Which pressure puts the lattice parameter b of Au4SnPbP4 (Amm2) where I want it

Goal: a lattice parameter b of 3.198 Å for Au4SnPbP4 (Amm2), within 0.003 Å, by tuning the pressure. Calculations: PET-MAD-S 1.6 in UPET. For this, I am restricted to runs at 0, 1, 2 and 4 GPa.

Run 1 at 0 GPa: 3.269 Å. The current value is too high, and pressure usually shortens the lattice parameters. That points me to 1 GPa, which came out at 3.250 Å. The last two runs, joined by a straight line, point to about 3.7 GPa. The closest I can take is 4 GPa, which gives 3.200 Å. This is within tolerance, so the search ends after three runs.